The aim was to find the biaxial strain in the (110) plane for which Ge (diamond) has a minimum direct gap of 0.910 eV, to a tolerance of 0.007 eV. Calculations were carried out with HSE06 in VASP. The geometries were taken from earlier relaxations performed with r2SCAN. Runs are available at -1.5, -1, -0.5 and 0 % and at no other settings.

At 0 %, the initial run gave a value of 0.806 eV. An extreme setting was used for the first run, and its value fell short of the target. The remaining candidates therefore all lay to one side of it. Moving to −0.5 % gave 0.864 eV. The last two results, joined by a straight line, point to about −0.90 %. A calculation at the nearest available setting, −1 %, gave 0.913 eV. The result is within the tolerance, and no further runs were needed. In total the search took three runs.

All of the runs discussed so far are collected in the following table, in the sequence in which they were performed.

\begin{tabular}{lr}
\hline
strain (\%) & minimum direct gap (eV) \\
\hline
0 & 0.806 \\
-0.5 & 0.864 \\
-1 & 0.913 \\
\hline
\end{tabular}